The task is to find, among 13 crystals of space group Pmmm, one with a maximum atomic spin moment of 0.8 μB ± 0.1 μB. Candidates are calculated one after another with PBE in the unnamed plane-wave code. The table below summarises the mean nearest-neighbour distance for each candidate, taken from earlier calculations.

| candidate | mean nearest-neighbour distance (Å) |
|---|---|
| VCr3C4 | 2.043 |
| Fe2CoNi5 | 2.488 |
| TiV3O8 | 1.928 |
| Fe3Co4Pd5 | 2.607 |
| HfTi2VSe8 | 2.524 |
| BaSrZrMnO6 | 2.138 |
| Fe2Ni5Cu | 2.495 |
| HfTi2VS8 | 2.397 |
| TaMnB4 | 1.937 |
| Fe3CoNi2 | 2.516 |
| HfTi2VO8 | 1.971 |
| Mn2PdPt | 2.713 |
| Cr3FeC4 | 2.030 |

The choice of candidates is guided by a trend seen in earlier results for crystals of space group Pmmm: where the mean nearest-neighbour distance is larger, the maximum atomic spin moment is mostly larger as well.

We start with Fe2Ni5Cu. Its maximum atomic spin moment comes out as 2.9 μB.

Because the last result exceeds the target, TiV3O8 is taken next for its smaller mean nearest-neighbour distance of 1.928 Å. Its result is 0.9 μB.

With this the search is complete. This crystal meets the target of 0.8 μB within the tolerance.